The question is at which thickness of a film with (10-10) faces the electron affinity of BaCa2F6 (P-3m1) comes to 2.09 eV to within 0.05 eV. It is answered by calculations with PBEsol in CP2K 2026.2. The available settings are limited to 3.5, 7, 10.5 and 14 Å, and each run uses one of these.

At 14 Å the first result is 1.04 eV. Since the result at the extreme setting was already too low, the search continues on the one remaining side with 10.5 Å, which gives 1.14 eV. Not far enough yet. The next setting, 7 Å, lies further in the same direction and returns 1.40 eV. Right direction, insufficient step. Next run at 3.5 Å: 2.08 eV. The value is within the tolerance, which ends the search after four runs.